We look among 12 point defects in crystals that contain nitrogen for a change in volume per atom of 2.6 %, within 0.4 %. The change in volume per atom is computed for a single candidate at a time, using PBE in VASP 6.6.1.

Earlier calculations give the distance to the site's neighbours of each candidate. The table lists them.

| candidate | crystal structure | defect | mean distance to neighbours (Å) |
|---|---|---|---|
| AlGaInN3 | Cm | Pb-doped, cell of 24 atoms | 2.236 |
| Ga2FeNi5N2 | I4/mmm | 20% In | 2.590 |
| WMo7N8 | P-6m2 | 14.3% Bi | 2.793 |
| ScN | rock salt | Ta-doped, cell of 32 atoms | 2.170 |
| Ti2CN | R-3m | Pb-doped, cell of 28 atoms | 2.303 |
| Si2GeN4 | Cc | Al-doped, cell of 28 atoms | 1.857 |
| TaNbN2 | Cm | Sb-doped, cell of 24 atoms | 2.427 |
| HfTiN2 | P4/nmm | 12.5% C | 2.238 |
| AlGaAsN | P3m1 | Sn-doped, cell of 36 atoms | 2.533 |
| ZrHfN2 | C2/m | 12.5% O | 2.355 |
| Sc5AlN6 | C2/m | Se-doped, cell of 24 atoms | 2.467 |
| YScInN3 | P-3m1 | 5.56% C | 2.376 |

The choice follows a trend seen in earlier results for point defects in crystals that contain nitrogen. In these crystals, the change in volume per atom mostly rises with the distance to the site's neighbours. A larger distance to the site's neighbours usually means a larger change in volume per atom.

1. We start with Ta-doped ScN. The result is −1.0 %.
2. That falls short. Next is ZrHfN2 with 12.5% O, whose distance to the site's neighbours is larger at 2.355 Å. The calculation yields 0.2 %.
3. A straight line through the last two results puts the target at a distance to the site's neighbours of about 2.725 Å. Of the crystals left, WMo7N8 with 14.3% Bi comes closest, at 2.793 Å. It gives 9.0 %.
4. A linear estimate points to a distance to the site's neighbours near 2.474 Å. The nearest remaining candidate is Se-doped Sc5AlN6, with 2.467 Å. Its result is 6.1 %.
5. Too high. YScInN3 with 5.56% C has a smaller distance to the site's neighbours, namely 2.376 Å, so it comes next. It gives 0.6 %.
6. Draw a straight line through the last two points. It reaches the target at a distance to the site's neighbours of roughly 2.409 Å. Sb-doped TaNbN2, at 2.427 Å, is the closest match left. It gives 2.2 %.

The result is within the tolerance of the target value. This crystal is the answer.